The aim is to find the pressure that brings the lattice parameter b of CoWP (Pnma) to 3.7429 Å, within 0.0050 Å. We answer this with PET-MAD-S 1.6 in UPET 0.3.1. The available settings are limited to 0, 3, 6 and 12 GPa.

Our starting point is 12 GPa, with a result of 3.6473 Å.

The current value is too low. Since pressure usually shortens the lattice parameters, the next run uses 6 GPa and gives 3.6934 Å.

The last two runs define a straight line that meets the target at about -0.4 GPa. We therefore calculate at 0 GPa, the nearest option, which gives 3.7409 Å.

The result meets the target of 3.7429 Å within the tolerance, so the search stops after three runs.